For MoC (P6_3/mmc), which pressure gives a density of 8.86 g/cm³, within 0.01 g/cm³? Each run is an LDA calculation in VASP 6.6.1. The calculations can be done at 0, 4, 8 and 12 GPa and at no other setting.

First run: 12 GPa, giving 9.13 g/cm³.

Because pressure raises the density and the current value is too high, the next setting to try is 4 GPa. This yields 8.95 g/cm³.

The last two runs define a straight line. It hits the target near 0.0 GPa. The run at 0 GPa, the nearest setting, gives 8.86 g/cm³.

The target was 8.86 g/cm³. This result is within the tolerance, so the search ends.